ZnF2 (rutile), minimum direct gap. Want 3.55 eV, within 0.01 eV. Will scan biaxial strain in the (001) plane. PBE calculations in VASP. Settings are limited to 0, +0.8, +1.6 and +2.4 %. Other values cannot be run.

At 0 % the value is 3.44 eV.
The first run used the setting at one end of the range. Its value was too low. Only settings on one side are left, so +1.6 % is next. It gives 3.50 eV.
From a straight line through the last two results: about +2.93 %. Nearest setting, +2.4 %, gives 3.55 eV.
Close enough to 3.55 eV. Search done after three runs.